**Finding a crystal with a required elastic constant C11 among crystals that contain phosphorus**

Our question is which of 11 crystals that contain phosphorus has an elastic constant C11 equal to 166.07 GPa, within a tolerance of 10.00 GPa. We answer it by calculating one candidate at a time, with PET-OMAD-S in UPET 0.3.1.

Before we begin, it is helpful to see the volume per atom of each candidate. The values in the table come from earlier calculations.

```json
[
  {"candidate": "Al5BPN5", "structure": "P3m1", "volume per atom (Å³)": 10.8},
  {"candidate": "AlPS4", "structure": "I-4", "volume per atom (Å³)": 22.0},
  {"candidate": "Al4SbAs2P", "structure": "I-42m", "volume per atom (Å³)": 23.6},
  {"candidate": "Al4P3N", "structure": "P-43m", "volume per atom (Å³)": 17.4},
  {"candidate": "Al2GaP2N", "structure": "I-4m2", "volume per atom (Å³)": 16.3},
  {"candidate": "In4SbAs2P", "structure": "P-42m", "volume per atom (Å³)": 29.0},
  {"candidate": "Ca2TiGeP4", "structure": "I-4", "volume per atom (Å³)": 22.4},
  {"candidate": "Nb4PC2S", "structure": "P-6m2", "volume per atom (Å³)": 13.4},
  {"candidate": "HfRhSiP", "structure": "P4/nmm", "volume per atom (Å³)": 15.3},
  {"candidate": "In6PN5", "structure": "P3m1", "volume per atom (Å³)": 16.9},
  {"candidate": "Al2AsP", "structure": "P-4m2", "volume per atom (Å³)": 21.6}
]
```

Among crystals that contain phosphorus, a larger volume per atom has mostly gone together with a lower elastic constant C11 in earlier results. This helps us decide which candidate to try next. The first candidate is Nb4PC2S, with a calculated elastic constant C11 of 325.41 GPa. The result lies above the target. We therefore turn to AlPS4, which has a larger volume per atom of 22.0 Å³, and obtain 43.95 GPa. Assuming a straight line through the two most recent points, the target should correspond to a volume per atom of about 18.3 Å³. We therefore calculate Al4P3N, whose volume per atom of 17.4 Å³ is closest, and obtain 149.01 GPa. From a straight line through the last two results we estimate a volume per atom of about 16.7 Å³. The best match among the remaining crystals is In6PN5 (16.9 Å³), for which we find 166.95 GPa. With this result we have found the crystal we were looking for, and no further candidates need to be examined.